Which share of Al replaced by Ga gives InAlN2 (R-3m) the lattice parameter a I want

This page records a search for the share of Al replaced by Ga that brings the lattice parameter a of InAlN2 (R-3m) to 3.1021 Å (tolerance 0.0040 Å), using PET-OMat-S in UPET. I have 0, 33.3, 66.7 and 100 % to choose from when setting up runs, and nothing in between.

At 66.7 % the result is 3.1556 Å.
The value is above the target. To see which direction lowers it, I ran 100 % next and got 3.1819 Å.
Wrong direction. Next is 33.3 %, on the other side, giving 3.1297 Å.
Right direction, not far enough yet. Next is 0 %, giving 3.1020 Å.
That is close enough to 3.1021 Å, so I ended the search here.